**Finding the share of Cd replaced by Mg that gives CdS (wurtzite) a chosen static permittivity**

At which share of Cd replaced by Mg does the static permittivity of CdS (wurtzite) reach 6.7, within 0.1? Calculations with PBEsol in VASP answer this. Calculations are available only at 16.7, 66.7, 83.3 and 100 %.

At 83.3 %, the first run gives 7.1. Too high, but a single run gives no direction. A second run at 100 % gives 6.7. The result is within the tolerance, and no further run is needed.